This entry follows a search among 9 crystals that contain sodium for a band gap of 4.653 eV, to within 0.300 eV. Each candidate was calculated in turn with G0W0@PBE in VASP. The crystal structures were relaxed beforehand with PBEsol, a different method from the one used for the values here.

For each candidate the mean atomic mass is already known. It is listed here.

<table>
<tr><th>candidate</th><th>structure</th><th>mean atomic mass (u)</th></tr>
<tr><td>Na2YSe2F</td><td>Cmmm</td><td>51.97</td></tr>
<tr><td>NaLiCl2</td><td>P4/mmm</td><td>25.21</td></tr>
<tr><td>KNaAlGaTe4</td><td>I222</td><td>83.65</td></tr>
<tr><td>K3NaH4</td><td>Pm-3m</td><td>18.04</td></tr>
<tr><td>Na3Cl2F</td><td>I4/mmm</td><td>26.48</td></tr>
<tr><td>NaLiS</td><td>P6_3/mmc</td><td>20.66</td></tr>
<tr><td>NaNbS2</td><td>P6_3/mmc</td><td>45.00</td></tr>
<tr><td>NaNbO2</td><td>P6_3/mmc</td><td>36.97</td></tr>
<tr><td>Na4ICl3</td><td>Pm-3m</td><td>40.65</td></tr>
</table>

The choice is guided by earlier results for crystals that contain sodium. In these, crystals with a higher mean atomic mass mostly have a smaller band gap.

A first calculation for Na2YSe2F yields a band gap of 2.436 eV.

Too low, so we looked for a lower mean atomic mass. The choice is NaNbO2, whose mean atomic mass is 36.97 u, and the result is 2.158 eV.

With NaNbO2 the value went the wrong way, contrary to the rule of thumb. Clearly the mean atomic mass does not decide everything, and the search goes on. Since the value is too low, the next candidate should have a lower mean atomic mass. That is NaLiS, at 20.66 u, and it yields 4.771 eV.

This crystal meets the target of 4.653 eV and is the one we wanted. The search took three runs.